For Al2InBN4 (P-42m), the aim is a uniaxial stress of −2.156 GPa, within 0.400 GPa, by adjusting the strain along [001] under uniaxial stress. Each run is calculated with PET-MAD-S 1.6 in UPET 0.3.1. Runs could be performed at -2, -1, +1 and +2 % and at no other settings.

The first run, at −2 %, gives −4.138 GPa.

It is known that more stretching needs more tensile stress. As the current value is too low, the next run uses +1 % and gives 2.262 GPa.

A straight line through the last two runs reaches the target at about −1.1 %. The nearest available setting, −1 %, gives −2.139 GPa.

This falls within the tolerance, which concludes the search.